The aim is to find, among 10 crystals that contain tellurium, a crystal whose minimum direct gap is 3.0 eV within 0.1 eV. We use PW91 in PySCF and calculate one candidate at a time. The crystal structures were relaxed beforehand with PBEsol.

The mean atomic mass is already known for every candidate and is listed below.

```
candidate              mean atomic mass (u)
TeO2 (P2_12_12_1)                     53.20
GaCuTe2 (I-42d)                       97.12
CaTe (rock salt)                      83.84
Na2Te (antifluorite)                  57.86
GeSnTeSe (R3m)                        99.48
Cd4Te2SeS (Pm)                       101.98
ScCoTe (half-Heusler)                 77.16
ZnCdTe2 (P3m1)                       108.25
K2Te (antifluorite)                   68.60
In2TeS (Pmn2_1)                       97.32
```

For crystals that contain tellurium, earlier results suggest that as the mean atomic mass rises, the minimum direct gap tends to fall. That helps in choosing which candidate to try. For CaTe, the first candidate, the minimum direct gap is 2.6 eV. That falls short. A crystal with a lower mean atomic mass is next, namely ScCoTe at 77.16 u, giving 1.3 eV. This goes against the rule of thumb, since ScCoTe moved away from the target. The mean atomic mass is clearly not the only factor, and the search goes on. Since the value is too low, we move to TeO2, which has a lower mean atomic mass (53.20 u). The result is 2.9 eV. This crystal is the one we were looking for.